This section concerns the biaxial strain in the (001) plane needed for the strain normal to the plane of RbCl (rock salt) to reach 0.351 %, within a tolerance of 0.060 %. I ran PET-MAD-S 1.6 calculations in UPET 0.3.1 at successive settings. Calculations can be carried out only at the following settings: -3, -1.5, +1.5 and +3 %.

I began at -3 % and obtained 0.644 %. It is known that a crystal that is stretched in a plane usually gets thinner across it. As my value so far was too high, I moved to +1.5 %, where the calculation gave -0.293 %. A straight line through the last two runs reaches the target at about -1.6 %. The nearest available setting is -1.5 %, which gave 0.335 %. This is close enough to 0.351 % to fall within the tolerance, so no further runs were needed.